Among 13 crystals that contain aluminium, we seek one whose band gap is 1.652 eV within 0.100 eV, calculating candidates one by one with MS2 in GPAW. Before these calculations, the geometries were relaxed with PBEsol. The table gives the known mean atomic mass of every candidate.

| candidate | structure | mean atomic mass (u) |
|---|---|---|
| AlCo | CsCl type | 42.96 |
| InAlN2 | I-42d | 42.45 |
| Al4CuIr | P4/mmm | 60.62 |
| ScAlN2 | P3m1 | 24.99 |
| Al3AsP2 | Cm | 36.30 |
| Al2GaP3 | I-4m2 | 36.10 |
| LaYAl2O6 | R32 | 37.78 |
| Al6GaBAs8 | P3m1 | 52.61 |
| Al2B2PN3 | Pm | 18.57 |
| AlIn3N4 | P3m1 | 53.43 |
| Al2Ga3InP6 | P-4m2 | 46.98 |
| AlGa | R-3m | 48.35 |
| Al4Ni3Pt | P4/mmm | 59.89 |

Earlier results for crystals that contain aluminium show that those with a higher mean atomic mass mostly have a smaller band gap, and this guides the choice of candidates.

1. For Al4CuIr, the first candidate, the result is 0.000 eV.
2. A value that is too low calls for a lower mean atomic mass, so Al2Ga3InP6, whose mean atomic mass is 46.98 u, is calculated next, giving 1.745 eV.

This crystal meets the target of 1.652 eV, so the search ends after two runs.